Among 8 crystals of space group Pm, a crystal with a minimum optical phonon frequency of 87 cm⁻¹, within 1 cm⁻¹, is sought. The candidates are calculated individually with MACE-MPA-0+D3(BJ) in MACE 0.3.16.

Earlier calculations provide the bulk modulus for every candidate, as given in the following table.

| candidate | bulk modulus (GPa) |
|---|---|
| In7BAs2P6 | 71.01 |
| GaIn7Te4Se4 | 23.69 |
| MgZn2CdSe4 | 53.50 |
| MgZn2CdTe4 | 45.23 |
| Bi2Sb2Te3Se3 | 31.02 |
| Si2Ge3SnN8 | 171.38 |
| Mo4Te6SeS | 44.26 |
| MgZn2CdS4 | 68.90 |

Among crystals of space group Pm, a higher bulk modulus has in earlier results mostly gone together with a higher minimum optical phonon frequency. The search makes use of this tendency. Calculation begins with MgZn2CdTe4, which gives 27 cm⁻¹. The last value being too low, Si2Ge3SnN8 follows, with a higher bulk modulus of 171.38 GPa. It returns 88 cm⁻¹. With this result inside the tolerance, the crystal is identified and the search stops.